## Searching crystals of space group C2/m that contain oxygen for a target band gap

Using WC in GPAW, we calculate the band gap of 14 crystals of space group C2/m that contain oxygen one at a time until one lies within 0.20 eV of 4.47 eV. All structures had been relaxed beforehand with PBE. Below, the candidates are listed with their known mean atomic mass.

| candidate | mean atomic mass (u) |
|---|---|
| YAlSi2O7 | 25.8 |
| TaAlO4 | 45.3 |
| Y2Si2O7 | 31.5 |
| V2Zn2O7 | 31.3 |
| In2O3 | 55.5 |
| Si3SnO8 | 27.6 |
| ScAlO3 | 24.0 |
| Zn2P2O7 | 27.7 |
| Zn2As2O7 | 35.7 |
| Fe2PbAs2H2O10 | 37.1 |
| Al2O3 | 20.4 |
| MgTiO3 | 24.0 |
| Si3GeO8 | 23.7 |
| NaAuO2 | 63.0 |

Earlier results for crystals of space group C2/m that contain oxygen suggest a rule. Those with a higher mean atomic mass mostly show a smaller band gap, and this steers the choice. The search begins with V2Zn2O7, which gives 2.19 eV. The result falls short of the target. We pick a crystal with a lower mean atomic mass, Al2O3 at 20.4 u, and obtain 4.38 eV. With this result the target of 4.47 eV is met, and the search among the crystals is complete.